Selecting among films with (101) faces by work function

The search asks which of 9 films with (101) faces has a work function of 4.833 eV, within 0.050 eV. The work function is calculated with LDA in SIESTA 5.4.2, one candidate at a time.

The table below shows the mean nearest-neighbour distance of every candidate, as known from earlier calculations.

```
candidate      crystal structure                    film  mean nearest-neighbour distance (Å)
ZnHgPd2(101)                   –  9 Å, Hg at the surface                                 2.56
MgZnPd2(101)                   –  9 Å, Mg at the surface                                 2.56
PdPb2(101)                I4/mcm                   4.4 Å                                 2.77
AlNi(101)              CsCl type                  12.2 Å                                 2.42
CuO(101)                P4_2/mmc                  12.6 Å                                 1.87
PdSi(101)                 P4/nmm                  11.3 Å                                 2.42
ZnPd(101)                      –  9 Å, Zn at the surface                                 2.53
ZnAuPd2(101)                   –  9 Å, Au at the surface                                 2.54
BaRh2As2(101)             I4/mmm                   3.8 Å                                 2.55
```

Since earlier results for films with (101) faces show that those with a larger mean nearest-neighbour distance mostly have a smaller work function, the mean nearest-neighbour distance served as a guide in choosing the next candidate.

1. The search starts with BaRh2As2(101), whose work function comes out at 4.318 eV.
2. That result is too low, so the next candidate is a crystal with a smaller mean nearest-neighbour distance: AlNi(101), whose mean nearest-neighbour distance is 2.42 Å. It gives 4.801 eV.

That result matches the target of 4.833 eV, so this crystal is the one that was sought.